# A search among crystals of space group P3m1 that contain oxygen for a given band gap

The question here is which of 14 crystals of space group P3m1 that contain oxygen has a band gap of 0.541 eV, within 0.100 eV. The band gap is calculated one candidate at a time with r2SCAN in VASP 6.6.1. The table below gives the formation energy of the candidates, as obtained in earlier calculations.

| candidate | formation energy (eV/atom) |
|---|---|
| Mg7CdO8 | -2.68 |
| ZrHfGeO6 | -2.87 |
| CaZn5O6 | -1.84 |
| MgZn3O4 | -1.98 |
| YSc3Al2O9 | -3.37 |
| CdCo7O8 | -1.12 |
| In2CO | -0.24 |
| Zn7CdO8 | -1.58 |
| ZrHfSiO6 | -3.07 |
| Zn2CdSnO4 | -1.28 |
| YAlO3 | -3.32 |
| GePbCO | 0.39 |
| CdGeCO | 0.42 |
| ZrHfSnO6 | -3.07 |

The choice of candidates is guided by earlier results for crystals of space group P3m1 that contain oxygen, in which a higher formation energy mostly came with a smaller band gap.

The search begins with CaZn5O6. Its calculated band gap is 1.240 eV. This is too high, so a crystal with a higher formation energy is next: CdCo7O8, whose formation energy is -1.12 eV/atom. It gives 0.000 eV. Following a straight line through the last two results, the target should lie near a formation energy of -1.43 eV/atom. The closest remaining candidate, Zn2CdSnO4 at -1.28 eV/atom, gives 0.000 eV. This is too low, so a crystal with a lower formation energy is next: Zn7CdO8, whose formation energy is -1.58 eV/atom. It gives 0.559 eV. This crystal therefore meets the requirement, which completes the search.